Task: find the biaxial strain in the (001) plane at which the minimum direct gap of Sr3HfSnO7 (I4mm) reaches 3.376 eV, within 0.007 eV. Calculations use PBEsol in Quantum ESPRESSO 7.5. Results can be obtained only for 0, +0.75, +1.5 and +2.25 %.

First run, at 0 %: 3.425 eV. Run one was made at an extreme setting and came out too high. That leaves settings on one side only. +0.75 % is next, with a result of 3.379 eV. That meets the target of 3.376 eV within the tolerance. No further runs are needed.